## Dependence of the lattice parameter a of Al4CO4 (Cmc2_1) on share of Al replaced by Ga

Calculations with PBEsol in SIESTA are used to find the share of Al replaced by Ga at which Al4CO4 (Cmc2_1) attains a lattice parameter a of 5.8863 Å, to within 0.0100 Å. Calculations are available only at the settings 0, 37.5, 50, 87.5 and 100 %.

The search begins at 0 %, where the result is 5.8121 Å.

The value from the first run, made at the end of the available range, is too low. The search accordingly moves to the settings that remain on one side, beginning with 37.5 %, which gives 5.8819 Å.

This satisfies the tolerance, which concludes the search.